This search looks among 12 crystals that contain oxygen for a minimum direct gap of 2.98 eV within 0.10 eV. Candidates are taken one by one, and each is calculated with PBE0@PBE in GPAW. Before these calculations, all structures were relaxed with a different method, PBE+D3(BJ).

Each candidate is listed with its mean atomic mass, which is known beforehand.

| candidate | structure | mean atomic mass (u) |
|---|---|---|
| Nb2O5 | P2_1/m | 38 |
| RbNaI2O8 | R3m | 41 |
| LiPO3 | R3m | 17 |
| SnPbO2 | P4mm | 89 |
| PtO2 | CdI2 type | 76 |
| SnO | Pmn2_1 | 67 |
| Li2H2SeO | Pm | 18 |
| MgPbO2 | P4mm | 66 |
| CdPbO2 | P4mm | 88 |
| LuAlO3 | P3m1 | 50 |
| Zn2SO4 | P2/c | 32 |
| MgGeO3 | P4mm | 29 |

For crystals that contain oxygen, earlier results suggest that the minimum direct gap is mostly smaller where the mean atomic mass is higher. We use this as a guide.

SnO is the first candidate. Its result is 3.21 eV. This is too high, so we move to a crystal with a higher mean atomic mass: PtO2, with 76 u. It gives 4.15 eV. Contrary to the rule of thumb, PtO2 takes us away from the target. More than the mean atomic mass is at play, so the search continues. Since the result is above the target, the next candidate should have a higher mean atomic mass. We choose SnPbO2 (89 u), which gives 3.02 eV. The result is within the tolerance, so this is the crystal we were looking for.